This page tracks a search for the pressure that brings the density of TlPbI3 (cubic perovskite) to 6.1 g/cm³ within 0.1 g/cm³, with each run done in Quantum ESPRESSO at the PBE level. Only the settings 0, 2, 4 and 6 GPa are available for runs, so the search is limited to these.

Starting from 2 GPa, the result is 5.7 g/cm³.
Our current value is too low. Physics points the way here: pressure raises the density. Following that, we moved to 4 GPa and obtained 6.1 g/cm³.
This lies within the tolerance of the target, so the search ends here, after two runs.